## Selecting among films with (10-10) faces by surface energy

Which of 11 films with (10-10) faces has a surface energy of 1.18 J/m², within 0.08 J/m²? The surface energy is determined for one candidate at a time with LAMMPS using EAM. Earlier calculations provide the mean nearest-neighbour distance for every candidate, as summarised below.

| candidate | crystal structure | film | mean nearest-neighbour distance (Å) |
|---|---|---|---|
| TaCo2(10-10) | P6_3/mmc | 12.2 Å | 2.47 |
| TiAl(10-10) | P-3m1 | 10.2 Å | 2.79 |
| W2Mo(10-10) | P-3m1 | 11.5 Å | 2.69 |
| Mg5Pb(10-10) | P-62m | 4.8 Å | 3.19 |
| Al(10-10) | hcp | 19.7 Å | 2.81 |
| Ni2Cu7(10-10) | P-31m | 11.2 Å | 2.51 |
| TaW6(10-10) | R-3 | 3.4 Å | 2.66 |
| Cu5W(10-10) | P6_322 | 7.7 Å | 2.49 |
| Ni2Pd(10-10) | CdI2 type | 4.6 Å | 2.46 |
| ZrAl2(10-10) | P6_3/mmc | 9.1 Å | 2.78 |
| NiPd(10-10) | R-3m | 5.4 Å | 2.53 |

Earlier results for films with (10-10) faces point to a common trend: where the mean nearest-neighbour distance is larger, the surface energy is mostly lower. This relation guided the choice of candidates.

Calculated first, TaCo2(10-10) has a surface energy of 2.35 J/m².

Too high a result leads next to ZrAl2(10-10), whose mean nearest-neighbour distance of 2.78 Å is larger, and the calculation gives 1.16 J/m².

As this result meets the target within the tolerance, this crystal is the one being looked for, and the search was complete after two runs.